Goal: a change in volume per atom of -0.88 %, with a tolerance of 0.06 %. Candidates: 10 point defects in crystals that contain hafnium. Method: PBEsol in Quantum ESPRESSO 7.5, one crystal per run. Earlier calculations give the distance to the site's neighbours of each candidate:

| candidate | crystal structure | defect | mean distance to neighbours (Å) |
|---|---|---|---|
| Zr2Hf5N7 | R-3m | 14.3% C | 2.267 |
| Hf2NbCN2 | Pmm2 | 25% O | 2.318 |
| HfNbCN | P3m1 | H-doped, cell of 36 atoms | 2.284 |
| ZrHfO4 | P-4m2 | Cu-doped, cell of 24 atoms | 1.959 |
| HfWN2 | P-6 | 11.1% Mo | 2.008 |
| Hf4NbN5 | R-3m | 8.33% Ta | 2.243 |
| ZrHf3O8 | Pmm2 | Sc-doped, cell of 24 atoms | 2.090 |
| Hf2Nb2PC2N | I4/mmm | O-doped, cell of 32 atoms | 2.424 |
| SrHf2PbO6 | I-42m | Sc-doped, cell of 40 atoms | 2.090 |
| HfTa2NbN4 | P-6m2 | Ti-doped, cell of 32 atoms | 2.199 |

For point defects in crystals that contain hafnium, a larger distance to the site's neighbours has mostly come with a larger change in volume per atom in earlier results, and the choice uses this.

A first run on O-doped Hf2Nb2PC2N returns a change in volume per atom of 0.61 %. Above target, so Sc-doped ZrHf3O8 is chosen for its smaller distance to the site's neighbours of 2.090 Å. It yields -0.06 %. The last result is above the target, so the search moves to a smaller distance to the site's neighbours. Cu-doped ZrHfO4, with 1.959 Å, gives -0.91 %. With this result, the crystal sought is identified.